Setting the density of Zr3Ti5N4 (Amm2) through the choice of share of Zr replaced by Hf

At which share of Zr replaced by Hf does the density of Zr3Ti5N4 (Amm2) reach 5.86 g/cm³, within 0.10 g/cm³? PBEsol calculations in Quantum ESPRESSO answer this. You can run the calculation at 0, 33.3, 66.7 and 100 %, but at no other setting.

The first run, at 33.3 %, gives 6.81 g/cm³. Too high. With a single point the direction is unknown, so we try 66.7 %, which gives 7.76 g/cm³. The result moved in the wrong direction. Going to the other side, at 0 %, gives 5.87 g/cm³. That meets the target 5.86 g/cm³ within the tolerance. Search complete after three runs.

Below are the runs described above, in order of execution.

\begin{tabular}{lr}
\hline
share replaced (\%) & density (g/cm³) \\
\hline
33.3 & 6.81 \\
66.7 & 7.76 \\
0 & 5.87 \\
\hline
\end{tabular}